Calculations with MACE-MPA-0 in MACE show at which pressure the density of Al2InF9 (P4/mmm) comes to 3.33 g/cm³, within 0.01 g/cm³. We can compute results at 0, 1.5, 3 and 6 GPa, and at no other setting.

The first run, at 0 GPa, gives 3.23 g/cm³. A value that is too low calls for a change of setting. Since pressure raises the density, the change went toward 1.5 GPa. This gave 3.28 g/cm³. The last two runs define a straight line. It meets the target near 3.0 GPa. The nearest setting we can use is 3 GPa, which gives 3.33 g/cm³. The search ends here. The setting 3 GPa gives 3.33 g/cm³, which meets the target.